# Locating a wanted density among crystals of space group P6_3/mmc

We look for the crystal among 13 crystals of space group P6_3/mmc whose density is 11.7 g/cm³, within 0.4 g/cm³, and calculate the density of one candidate at a time with PBE in the unnamed code.

The following table gives the known mean atomic mass of all candidates.

\begin{tabular}{lr}
\hline
candidate & mean atomic mass (u) \\
\hline
Al3C & 23 \\
W3I & 170 \\
AlSbSe3 & 77 \\
Si4C & 25 \\
InH & 58 \\
MoAs3 & 80 \\
H & 1 \\
CoRu4 & 93 \\
Pt2SnP & 135 \\
CsTaSb2 & 139 \\
ZrS3 & 47 \\
HfBO & 68 \\
Nb2SiO2 & 49 \\
\hline
\end{tabular}

Earlier results for crystals of space group P6_3/mmc show that those with a higher mean atomic mass mostly have a higher density, and this guides the choice of the next candidate. The first candidate is Nb2SiO2, and its density is 5.4 g/cm³. Since the value is too low, the search moves to Pt2SnP, whose mean atomic mass is higher at 135 u. Its result is 12.2 g/cm³. The value lies above the target, and CoRu4, with a lower mean atomic mass of 93 u, comes next. The calculation yields 11.6 g/cm³. The search therefore ends with this crystal, after three runs.